This search concerns InB7N8 (Cmm2). We want the pressure at which its minimum direct gap is 2.71 eV, within 0.01 eV. All runs use rev-vdW-DF2 in Quantum ESPRESSO. Pick the setting from this list: 0, 2, 4 and 8 GPa. Other values cannot be run.

We start at 4 GPa. The result is 2.69 eV. This is too low. One run does not show which way to go. So we make a second run at 8 GPa. It gives 2.66 eV.

A straight line through the last two points crosses the target near 1.3 GPa. The closest setting we can run is 2 GPa. It gives 2.71 eV. This is within the tolerance, so the search ends.